Picking out one of the crystals that contain vanadium by its density

Goal: find, among 9 crystals that contain vanadium, a crystal with a density of 12.1 g/cm³, within 0.2 g/cm³. We run PBEsol in Quantum ESPRESSO on one candidate at a time. Here's the mean atomic mass of each candidate, which we already know:

| candidate | structure | mean atomic mass (u) |
|---|---|---|
| Ta4V2C3N3 | P-62m | 75 |
| Ba2VBiN4 | P4mm | 74 |
| V4Mn4N | Imm2 | 49 |
| Sc2V2CoCu | P4/mmm | 52 |
| Ti3V2CN4 | R3m | 31 |
| V3Sb7 | Im-3m | 101 |
| V2Co2SiGe | P-4m2 | 53 |
| Ta3Nb2VN3 | Cm | 91 |
| RbVF3 | cubic perovskite | 39 |

Earlier results for crystals that contain vanadium show that those with a higher mean atomic mass mostly have a higher density. We can use that to guide the choice. We start with Ti3V2CN4, and its density comes out at 5.8 g/cm³. This is too low. A crystal with a higher mean atomic mass is next. This is Ta3Nb2VN3, with a mean atomic mass of 91 u. It gives 12.0 g/cm³. That's within the tolerance of the target, so we have found our crystal.